The task is to find, among 14 crystals of two elements, one with a minimum direct gap of 1.59 eV, give or take 0.10 eV. Each candidate is calculated in turn with LDA in SIESTA 5.4.2. The following table shows the mean nearest-neighbour distance of each candidate. These values come from earlier calculations.

```
candidate            mean nearest-neighbour distance (Å)
SiGe (R3m)                                         2.381
Te8S (C2)                                          2.823
PtS2 (P6_3mc)                                      2.380
OsSb2 (Pnnm)                                       2.622
TiO2 (Pbca)                                        1.867
Si3As4 (P-43m)                                     2.406
Si7Ge (P-4m2)                                      2.355
BN (P-6m2)                                         1.446
Si9Sn (I-4m2)                                      2.378
InS (P6_3/mmc)                                     2.517
TiO2 (Pbcn)                                        1.864
Mg2C (antifluorite)                                2.341
CdS (wurtzite)                                     2.486
GeSe (Pnma)                                        2.596
```

Among crystals of two elements, a larger mean nearest-neighbour distance usually goes with a smaller minimum direct gap. The search uses this as a guide.

1. Starting with Si9Sn, we get 0.19 eV.
2. That is too low, so the next candidate should have a smaller mean nearest-neighbour distance. The choice is TiO2 (Pbca), whose mean nearest-neighbour distance is 1.867 Å. It gives 2.24 eV.
3. The result is too high. The next pick is Mg2C, with a larger mean nearest-neighbour distance of 2.341 Å. It returns 1.60 eV.

The result falls within the tolerance. This is the crystal the search set out to find.